Screening arsenic-doped crystals for a target change in volume per atom

This section describes a search among 13 arsenic-doped crystals for one whose change in volume per atom equals 8.4 %, within 0.3 %. Each candidate is calculated individually with PBEsol in VASP.

Values of the distance to the site's neighbours from earlier calculations are available for each candidate and are shown in the table below.

| candidate | crystal structure | defect | mean distance to neighbours (Å) |
|---|---|---|---|
| MgZn5Te6 | Cm | As-doped, cell of 24 atoms | 2.47 |
| Si4Ge2SnC3 | P3m1 | As-doped, cell of 30 atoms | 2.32 |
| CoSi2 | fluorite | As-doped, cell of 24 atoms | 2.31 |
| Cd5Te4S | R3m | As-doped, cell of 30 atoms | 2.57 |
| Pt2MoSi3 | Pmc2_1 | As-doped, cell of 24 atoms | 2.63 |
| Al3Ga3Sb2P4 | Pmm2 | As-doped, cell of 24 atoms | 2.47 |
| Ni3Pb2S2 | R-3m | As-doped, cell of 28 atoms | 2.69 |
| GeSn3O8 | Immm | As-doped, cell of 24 atoms | 2.22 |
| Ag2Te | P2_1/c | As-doped, cell of 24 atoms | 2.76 |
| AlIn4P5 | I-4 | As-doped, cell of 30 atoms | 2.60 |
| HfTi3N2 | Amm2 | As-doped, cell of 24 atoms | 2.38 |
| InAgSeS | R3m | As-doped, cell of 28 atoms | 2.72 |
| Si2C | P-3m1 | As-doped, cell of 24 atoms | 2.34 |

Previous calculations on arsenic-doped crystals show a tendency for the change in volume per atom to be smaller when the distance to the site's neighbours is larger. This tendency informs the choice of the next candidate.

1. Starting with As-doped Cd5Te4S, the result obtained is -1.6 %.
2. Being below the target, this result points to a crystal with a smaller distance to the site's neighbours. As-doped GeSn3O8, whose distance to the site's neighbours is 2.22 Å, gives 8.4 %.

The value agrees with the target of 8.4 % within the tolerance, so this crystal is the one being looked for.